# Search for a target maximum zone-centre phonon frequency without LO shift among crystals that contain silicon

This section searches 11 crystals that contain silicon for one whose maximum zone-centre phonon frequency without LO shift is 744 cm⁻¹, within 20 cm⁻¹. Each candidate is calculated separately with GFN1-xTB in tblite.

For each candidate, the bulk modulus has been determined in earlier calculations:

| candidate | structure | bulk modulus (GPa) |
|---|---|---|
| HfSi4C5 | P3m1 | 170.59 |
| Si6Ge7Sn | R3 | 76.25 |
| ZrSi3Ge3C | P3m1 | 87.76 |
| Si2Ge7Sn | R3m | 68.11 |
| SiGe4Sn5 | Cm | 65.01 |
| Si3SnC4 | P-43m | 191.42 |
| Co3PtSi4 | Pm | 165.77 |
| Si7Sn | Amm2 | 80.01 |
| Si5Sn2Pb | Pm | 67.31 |
| ZrSi5N8 | R-3m | 227.07 |
| TiSi3C4 | P3m1 | 188.73 |

Earlier results for crystals that contain silicon show that a higher bulk modulus mostly goes with a higher maximum zone-centre phonon frequency without LO shift. This tendency guided the choice of candidates.

The first candidate is Si7Sn, with a calculated maximum zone-centre phonon frequency without LO shift of 459 cm⁻¹. To raise the result, a candidate with a higher bulk modulus is selected: Co3PtSi4 (165.77 GPa), giving 424 cm⁻¹. The result for Co3PtSi4 moved away from the target, contrary to the rule of thumb, so the bulk modulus does not alone determine the outcome. The search continues. To raise the result, a candidate with a higher bulk modulus is selected: ZrSi5N8 (227.07 GPa), giving 756 cm⁻¹. This crystal is therefore the one sought.